**Picking a crystal by its effective electron mass from single layers**

Which of these 10 single layers has an effective electron mass of 0.18 mₑ, within 0.02 mₑ? We calculate the effective electron mass for one candidate at a time, using GLLB-SC in GPAW. A different method, PBE, was used earlier to relax the crystal structures. The table below lists the minimum direct gap for each candidate, taken from earlier calculations.

```
candidate  minimum direct gap (eV)
Mg2SiSe6S                    2.509
In2NCl                       1.685
BiSb3Se6                     1.511
CaZnH4O4                     7.015
Mg2SnSe6S                    2.863
HfSeS                        2.574
In6Se5S                      2.681
Ga6Se5S                      3.147
BiSbTe3                      1.665
ZnCdBr4                      5.431
```

We can use a trend seen in earlier results for single layers. Those with a larger minimum direct gap mostly have a larger effective electron mass, which tells us where to look. The first candidate is BiSb3Se6, which gives 0.14 mₑ. To bring the value up, we go to a crystal with a larger minimum direct gap: In2NCl, at 1.685 eV. This gives 0.17 mₑ. This crystal matches the target of 0.18 mₑ, so we are done after two runs.